### Crystals that contain magnesium: selection of a crystal with a given volume per atom

For 13 crystals that contain magnesium, the task is to find one whose volume per atom equals 20.97 Å³ within 0.80 Å³, by calculating the volume per atom of single candidates in SIESTA with PW91.

The candidates and their previously known mean atomic masses are as follows.

| candidate | mean atomic mass (u) |
|---|---|
| Na2Mg2SeC (Pmm2) | 30.93 |
| Mg2Zn2GeO5 (R3m) | 33.20 |
| Mg3Sb2 (Pn-3m) | 63.29 |
| MgO (P4_2/mnm) | 20.15 |
| MgCd2Se3 (P3m1) | 81.01 |
| La6MgPb (Cm) | 133.12 |
| Mg8SeS7 (P3m1) | 31.11 |
| Mg4Se3S (R3m) | 45.77 |
| La6MgIn (Cm) | 121.57 |
| MgZnTe2 (Pmn2_1) | 86.22 |
| Mg2Sn (antifluorite) | 55.77 |
| MgZn3O4 (Cm) | 35.56 |
| MgZn4S5 (R3m) | 44.61 |

Earlier results for crystals that contain magnesium show that those with a higher mean atomic mass mostly have a larger volume per atom. This is used to guide the choice of candidates.

The search begins with Mg3Sb2, giving 30.13 Å³. As the last result is too high, MgO, with a lower mean atomic mass (20.15 u), was calculated next and gave 12.91 Å³. Joining the last two results by a straight line, the target corresponds to a mean atomic mass of approximately 40.34 u. The calculation for MgZn4S5, the nearest remaining candidate at 44.61 u, gave 21.07 Å³. This is within the tolerance of the target, so this crystal is the one sought, and the search was ended after three runs.